The question is which biaxial strain in the (001) plane brings the density of Ca2In (Pnma) to 3.32 g/cm³, within 0.01 g/cm³. Runs with PET-MAD-S 1.6 in UPET are used to find it. The search is restricted to -1, 0, +1 and +2 %, since runs are possible at these settings alone.

Starting at 0 %, the calculation returns 3.37 g/cm³.

The last result was too high. The correction follows from the fact that stretching a crystal usually lowers its density. The next run was made at +1 %. This gave 3.32 g/cm³. This result lies within the tolerance, so the search ends here.